Search for the share of Mn replaced by Fe that yields a target net spin moment per atom in MnCoP (Pnma)

A target net spin moment per atom of 0.879 μB for MnCoP (Pnma), within 0.010 μB, is approached by varying the share of Mn replaced by Fe, with each run computed using PBEsol in GPAW. Calculations were restricted to 0, 25, 50, 75 and 100 %.

An initial run at 0 % yields 0.953 μB. The value from the first run at an extreme setting was found to be too high, which left settings on one side only. 50 % was taken next and gave 0.815 μB. A straight line through the last two runs reaches the target at about 27 %. The nearest available setting, 25 %, gives 0.876 μB. The target of 0.879 μB is thus met within the tolerance, and no further runs were required.